In this exercise, the biaxial strain in the (001) plane is varied until the density of BaSrRu2O6 (Imm2) equals 7.467 g/cm³ within 0.020 g/cm³. The values are calculated with LDA using the unnamed code. Runs may be carried out at -2, -1, 0, +1 and +2 %, and at no other settings.

We begin at 0 %, which yields 7.304 g/cm³. We know from physics that stretching a crystal usually lowers its density. With the present value too low, the appropriate next setting is -1 %, and the calculation there gives 7.388 g/cm³. From a linear estimate based on the last two runs, the target should be reached at about -1.9 %. The run at -2 %, the nearest possible setting, gives 7.470 g/cm³. This lies within the tolerance of the target, and the search ends here after three runs.